# Search among crystals that contain phosphorus for a target volume per atom

Among 12 crystals that contain phosphorus, a crystal with a volume per atom of 8.74 Å³, to within 0.70 Å³, was sought. Candidates were calculated one after another with MACE-MPA-0, using MACE. The candidates are listed below together with their mean atomic mass, which was known in advance.

\begin{tabular}{lrr}
\hline
candidate & structure & mean atomic mass (u) \\
\hline
SrPCl & I4mm & 51 \\
Al2PN & Pmn2\_1 & 25 \\
GaIn3As2P2 & Cm & 78 \\
NbVPC & R3m & 47 \\
RbPH2O4 & Fdd2 & 23 \\
BaPSe3 & P2\_1/c & 81 \\
B6AsP2N3 & Cm & 20 \\
GaIn4Sb4P & Cm & 105 \\
Zn3BiP & Pmm2 & 87 \\
InCd2PO2 & I4/mmm & 67 \\
BaLiGaP2 & I-4m2 & 55 \\
Zr4P4C & I4/mmm & 56 \\
\hline
\end{tabular}

For crystals that contain phosphorus, previous results indicated that the mean atomic mass and the volume per atom mostly rose together, those with a higher mean atomic mass having a larger volume per atom. This informed the selection. Starting with RbPH2O4, the calculation gave 13.88 Å³. As the value exceeded the target, the next candidate was B6AsP2N3, whose mean atomic mass was lower at 20 u. The result was 9.22 Å³. With this result the search was complete, as the crystal met the target.